### Searching crystals of space group P3m1 that contain sulfur for a wanted effective hole mass

Among 10 crystals of space group P3m1 that contain sulfur, I'm looking for one whose effective hole mass comes to 0.15 mₑ, within 0.02 mₑ. Method: vdW-DF-C09 in SIESTA 5.4.2, one candidate per run. The crystal structures were relaxed with PBE+D3(BJ) beforehand.

The table lists the minimum direct gap of each candidate, known from previous calculations.

```
candidate   minimum direct gap (eV)
W4Se7S                        1.194
WMo3SeS7                      1.285
WMoSe2S2                      1.488
Zr2SeS3                       1.001
TiSnS4                        0.563
Sn4Se5S3                      0.796
Mo4Se7S                       1.090
GeSn3Se4S4                    0.579
WMoSe3S                       1.324
In2SeS                        0.458
```

For crystals of space group P3m1 that contain sulfur, previous results show the effective hole mass is mostly larger where the minimum direct gap is larger. We use this to pick the next candidate.

Starting with WMoSe3S, the calculated effective hole mass is 0.86 mₑ. That's too high, so next is a crystal with a smaller minimum direct gap: In2SeS, at 0.458 eV. It gives 0.15 mₑ. In2SeS meets the target of 0.15 mₑ with 0.15 mₑ, after two runs.